# Pressure required for a target elastic constant C33 in NbB2 (P6/mmm)

The target is an elastic constant C33 of 350.6 GPa for NbB2 (P6/mmm), within 2.0 GPa, and the setting to be found is the pressure. All runs use PET-OMAD-S in UPET. Only the settings 0, 2, 4, 6 and 8 GPa can be used for the calculations.

Starting at 8 GPa, the calculation gives 381.0 GPa. The starting setting sat at the edge of what is available, and the value it produced is too high. That leaves only settings on one side. Running 6 GPa next gives 372.2 GPa. The straight line through the last two points crosses the target at about 1.1 GPa. Running at 2 GPa, the closest available setting, gives 350.4 GPa. With this result inside the tolerance, the search for 350.6 GPa is complete after three runs.